For WTeS (single layer), I determine with Stillinger-Weber calculations in LAMMPS the share of W replaced by Mo at which the lattice parameter a comes to 3.362 Å within 0.001 Å. I could only run calculations at 0, 33.3, 66.7 and 100 %, so the answer is restricted to these settings.

At 33.3 %, the first calculation yields 3.355 Å. This is too low, and a single run does not show which direction to take, so I run a second calculation at 100 %. It gives 3.370 Å.

A straight line through the last two runs reaches the target at about 64 %. The nearest available setting is 66.7 %, which gives 3.362 Å. This matches the target of 3.362 Å within the tolerance, so I stopped the search after three runs.